Adjusting strain along [0001] under uniaxial stress to set the volume per atom of Al2Cu2Au3Pd2 (P3m1)

The aim was a volume per atom of 15.675 Å³ for Al2Cu2Au3Pd2 (P3m1), with a tolerance of 0.006 Å³, reached by varying the strain along [0001] under uniaxial stress. All runs were done in LAMMPS at the EAM level. Runs were available for -0.75, 0, +0.75 and +1.5 %, and only for these.

The search began at -0.75 %, which gave 15.547 Å³. The value so far was too low. Because stretching a crystal usually gives it more volume, the next run used +0.75 %, which gave 15.634 Å³. A straight line through the last two runs reached the target at about +1.46 %. The nearest available setting was +1.5 %, which gave 15.676 Å³. The search ended here, since the result was within the tolerance.